Screening crystals that contain sodium by mean nearest-neighbour distance

The aim is to find, among 13 crystals that contain sodium, a crystal whose mean nearest-neighbour distance comes to 2.01 Å within 0.04 Å. The mean nearest-neighbour distance of one candidate at a time is calculated with SevenNet-0+D3(BJ) in SevenNet 0.13.0. The following table lists the candidates together with their mean atomic masses, which were available beforehand.

```
candidate           mean atomic mass (u)
NaBeSb (P6_3/mmc)                  51.25
NaLaZr2O6 (Imm2)                   44.03
KNa4AgSb2 (R-3m)                   60.31
NaYSO (P3m1)                       39.99
NaGaO2 (Pna2_1)                    31.18
NaSn2BiO6 (P4/mmm)                 56.54
Rb3KNa4Te4 (P-43m)                 74.82
NaTlF2 (R-3m)                      66.34
NaF (rock salt)                    20.99
NaPF4 (Cmcm)                       21.66
NaLaSn2O6 (Fm-3m)                  49.53
NaCl (rock salt)                   29.22
NaScTi2O6 (Fm-3m)                  25.97
```

Earlier results for crystals that contain sodium show that those with a higher mean atomic mass mostly have a larger mean nearest-neighbour distance, and this guided the choice of candidates.

The search starts with Rb3KNa4Te4, whose mean nearest-neighbour distance comes out at 3.39 Å. Being above the target, this calls for a lower mean atomic mass. The next candidate is therefore NaPF4, whose mean atomic mass of 21.66 u leads to 1.79 Å. A linear estimate from the last two results suggests a mean atomic mass of about 28.97 u. Among the crystals not yet calculated, NaCl is the closest, at 29.22 u, and its result is 2.79 Å. The result is too high. A crystal with a lower mean atomic mass is chosen next, namely NaScTi2O6, with 25.97 u, and the calculation gives 2.07 Å. For this search, the expected mean atomic mass lay between 21.66 u and 25.97 u, as indicated by the results so far and by the rule used to choose candidates. Since no untried candidate has a mean atomic mass in that window, the search was ended there. The closest value came from NaScTi2O6, at 2.07 Å.